Using PBE in VASP 6.6.1, we calculate the lattice parameter b of BiSbTe3 (single layer) at several settings of the share of Te replaced by Se, looking for the one that gives 7.205 Å within 0.020 Å. Runs are available at 0, 33.3, 66.7, 83.3 and 100 % and at no other settings.

We start at 0 % and get 7.575 Å. The value from the first run, made at the end of the range, is too high. The remaining settings all lie on one side, so 33.3 % comes next. It yields 7.434 Å.

Drawing a straight line through the last two results, we expect the target near 87 %. We run at 83.3 %, the closest setting we can use, and get 7.217 Å. At 83.3 % we get 7.217 Å, which meets the target. The search needed three runs.